# Finding the biaxial strain in the (100) plane that gives Co2SiGe (P2_1) a wanted volume per atom

At which biaxial strain in the (100) plane does the volume per atom of Co2SiGe (P2_1) reach 11.70 Å³, within 0.01 Å³? We answer this with PBE calculations in GPAW 26.7.0. Keep in mind that runs can be done at -2.4, -1.6, -0.8 and 0 % and nowhere in between.

The first run, at −1.6 %, gives 11.51 Å³.

The current value is too low. Since stretching a crystal usually gives it more volume, we choose 0 %, and the result is 11.71 Å³. This is within the tolerance, so the search stops here.